This section searches 10 crystals that contain zinc for a density of 5.61 g/cm³, with a tolerance of 0.03 g/cm³. The density is calculated for each candidate in turn, with Stillinger-Weber in LAMMPS. The mean atomic mass of each candidate is already known and is listed below:

```
candidate           mean atomic mass (u)
ZnCd5S6 (P3m1)                        68
ZnCdHg3Te4Se (Cm)                    137
Zn2CdHgS4 (Pm)                        72
ZnCdSe2 (Pmc2_1)                      84
Zn3CdHg2S6 (Cm)                       75
Zn4Te3S (Cm)                          85
ZnCd7Te4Se2S2 (Pm)                    99
Zn3CdSeS3 (Pm)                        60
Zn4TeSeS2 (Pm)                        67
Zn3Te2Se (P6_3mc)                     88
```

Earlier results for crystals that contain zinc show that those with a higher mean atomic mass mostly have a higher density. This guides the choice of the next candidate.

The search starts with Zn2CdHgS4, whose density comes out as 5.34 g/cm³. The result is below the target. The next candidate, ZnCdSe2, has a higher mean atomic mass of 84 u and gives 5.55 g/cm³. A straight line through the last two results puts the target at a mean atomic mass of about 87 u. Among the crystals left, Zn3Te2Se comes nearest, at 88 u, and gives 5.54 g/cm³. The result for Zn3Te2Se moved away from the target, against the rule of thumb, so the mean atomic mass is not all that counts. The search continues. To bring the value up, a crystal with a higher mean atomic mass is chosen: ZnCd7Te4Se2S2, at 99 u. It gives 5.62 g/cm³. This is the crystal the search was looking for, found after four runs.